Calculations with r2SCAN in VASP 6.6.1 are used to find at which biaxial strain in the (11-20) plane the volume per atom of ZnHgS2 (P3m1) comes to 23.115 Å³, within 0.040 Å³. The available settings are 0, +1, +2 and +3 %. No other settings can be run.

First run: 0 %, giving 22.674 Å³.

The current result is too low. It is known that stretching a crystal usually gives it more volume. This points to +2 %, which gives 23.131 Å³. The result meets the target of 23.115 Å³ within the tolerance. The search ends after two runs.